The bulk modulus across crystals that contain aluminium: finding a match to a target

Among 14 crystals that contain aluminium, we look for one with a bulk modulus of 30 GPa, within 7 GPa. Each candidate is calculated in turn, using PET-OMAD-S in UPET 0.3.1.

For reference, the table below lists the formation energy of every candidate, taken from earlier calculations.

| candidate | structure | formation energy (eV/atom) |
|---|---|---|
| YSc2AlN4 | R3m | -1.754 |
| ScAl2GaN4 | P-42m | -1.258 |
| Al3Cu4 | C2/m | -0.175 |
| AlIn4Sb5 | Cm | -0.079 |
| RbLaAl2As2 | Pm | -0.464 |
| Al3In3As5P | P3m1 | -0.301 |
| AlGa2In3As3P3 | Cm | -0.251 |
| Li4AlAu2Pb | R3m | -0.455 |
| ScAl3N4 | Pm-3m | -1.418 |
| AlIn5As3P3 | P3m1 | -0.230 |
| TiAlCu2 | P4mm | -0.208 |
| ScAl3Ir4 | Im-3m | -0.953 |
| Al6GaBSb8 | P-42m | -0.011 |
| Al3Ga3SbAs3P2 | Cm | -0.351 |

We choose with a rule drawn from earlier results for crystals that contain aluminium: a higher formation energy mostly means a lower bulk modulus.

1. The search begins with YSc2AlN4, which gives 196 GPa.
2. The result lies above the target. We therefore move to RbLaAl2As2, with a higher formation energy of -0.464 eV/atom, and obtain 26 GPa.

This is the crystal we were looking for, and the search ends here.